**Which strain along [0001] under uniaxial stress brings the band gap of MgScGaO4 (R3m) to a set value?**

We look for the strain along [0001] under uniaxial stress that brings the band gap of MgScGaO4 (R3m) to 3.09 eV, with a tolerance of 0.01 eV. Each run uses TPSS in VASP. The crystal structures were relaxed with PBE before these calculations. For this task, you pick your runs from 0, +1.5, +3 and +4.5 % and from nothing else.

You start at 0 % and obtain 3.21 eV. The first value is too high, and the setting behind it already lies at the edge of the range. The remaining candidates all lie on one side, and +1.5 % comes next. It yields 3.17 eV. The last two runs, joined by a straight line, suggest about +4.5 %. The closest available choice is +4.5 %, and it yields 3.00 eV. A straight line through the two latest points meets the target at roughly +2.9 %. At +3 %, the nearest setting, the result is 3.09 eV. The value is within the tolerance, and the search ends after four runs.